Which of 10 crystals with the Heusler structure has a maximum atomic spin moment of 3.26 μB, within 0.09 μB? We calculate the maximum atomic spin moment for one candidate at a time, with PBEsol in GPAW. Before these calculations, all structures had been relaxed with PBE. Below is the density of states near the Fermi level of each candidate, as found in earlier calculations.

```json
[
  {"candidate": "CoAg2Pb", "DOS within 0.2 eV of the Fermi level (states/eV per atom)": 1.328},
  {"candidate": "MnInNi2", "DOS within 0.2 eV of the Fermi level (states/eV per atom)": 0.694},
  {"candidate": "MnTlNi2", "DOS within 0.2 eV of the Fermi level (states/eV per atom)": 0.707},
  {"candidate": "CdCo2Hg", "DOS within 0.2 eV of the Fermi level (states/eV per atom)": 2.094},
  {"candidate": "Mn2CdHg", "DOS within 0.2 eV of the Fermi level (states/eV per atom)": 0.566},
  {"candidate": "MnNi2Sn", "DOS within 0.2 eV of the Fermi level (states/eV per atom)": 0.656},
  {"candidate": "CdFe2Hg", "DOS within 0.2 eV of the Fermi level (states/eV per atom)": 1.910},
  {"candidate": "CoAg2Ru", "DOS within 0.2 eV of the Fermi level (states/eV per atom)": 1.158},
  {"candidate": "MnGaCo2", "DOS within 0.2 eV of the Fermi level (states/eV per atom)": 0.588},
  {"candidate": "AlCoAg2", "DOS within 0.2 eV of the Fermi level (states/eV per atom)": 1.201}
]
```

Earlier results for crystals with the Heusler structure show a pattern. Those with a higher density of states near the Fermi level mostly have a smaller maximum atomic spin moment. We use this to choose the next candidate.

The first candidate is CoAg2Pb. Its maximum atomic spin moment comes out as 1.64 μB. This is too low. So we pick a crystal with a lower density of states near the Fermi level: MnGaCo2, with 0.588 states/eV per atom. It gives 2.63 μB. This lies below the target. So we move to a lower density of states near the Fermi level. Mn2CdHg has 0.566 states/eV per atom and gives 3.68 μB. The search is over, and it found nothing. By the results and the search rule, the density of states near the Fermi level of the wanted crystal should be between 0.566 states/eV per atom and 0.588 states/eV per atom. No untried candidate has a value there. The best result was that of Mn2CdHg, which gave 3.68 μB.